At what strain along [001] under uniaxial stress does the mean nearest-neighbour distance of Ca4Bi2O (I4/mmm) reach 2.6719 Å within 0.0050 Å? Runs with PBEsol in VASP settle this. Calculations are available only at -3, -1.5, 0, +1.5 and +3 %, so the answer must be chosen from these settings.

In the first run, at +3 %, the value obtained is 2.7333 Å. The value so far is too high. Since stretching a crystal usually moves its atoms apart, the next run uses 0 %, which gives 2.6855 Å. A straight line through the two latest results gives about -0.9 % for the target. The nearest available setting, -1.5 %, yields 2.6624 Å. Between the neighbouring settings -1.5 % and 0 % the result crosses 2.6719 Å, but no available setting lands within the tolerance. The closest is -1.5 %, at 2.6624 Å. A linear estimate puts the crossing at about -0.9 %.